Selecting one of the crystals that contain lithium by its density

Which of 12 crystals that contain lithium has a density of 0.87 g/cm³, within 0.20 g/cm³? The density is calculated for one candidate at a time, with r2SCAN+D3(BJ)-ATM in the unnamed plane-wave code.

For all candidates, the mean atomic mass is known in advance. The values are as follows.

```
candidate    structure  mean atomic mass (u)
Na2LiCuSe2       P-6m2                 45.73
KLiNb2O6           R3m                 32.78
LiH          rock salt                  3.97
LiTaTeO6          Imma                 45.72
Na2LiCuTe2       P-6m2                 61.94
BaLiAgGeSe4        I-4                 80.08
LiBiTeO6          Imma                 48.83
Na3LiH4          Pm-3m                  9.99
Li3LaBi2         P-3m1                 96.28
LiHgB2C2         P-3m1                 42.20
KLiNb2O6            R3                 32.78
Li5NCl2           R-3m                 14.95
```

The search was guided by earlier results for crystals that contain lithium. In these, the density is mostly higher where the mean atomic mass is higher. First, Na2LiCuSe2 is tried. It gives a density of 3.93 g/cm³. This exceeds the target. Na3LiH4 is chosen next, since its mean atomic mass of 9.99 u is lower. The result is 1.36 g/cm³. This is too high. A crystal with a lower mean atomic mass is next. This is LiH, with a mean atomic mass of 3.97 u. It gives 0.85 g/cm³. This crystal is the one sought. The search needed three runs in total.